Calculations in GPAW with WC are used here. They should find the biaxial strain in the (110) plane at which TaCu3S4 (P-43m) reaches a density of 5.220 g/cm³, within 0.020 g/cm³. We may pick from -3, -1.5, 0, +1.5 and +3 %. No other setting can be run.

We start at -3 %. The result is 5.319 g/cm³. Our value is too high. Because stretching a crystal usually lowers its density, the search moves toward 0 %. That run gives 5.113 g/cm³. Draw a straight line through the last two results. It hits the target at about -1.6 %. We run the nearest setting, -1.5 %, and get 5.215 g/cm³. That is close enough to 5.220 g/cm³. The search stops after three runs.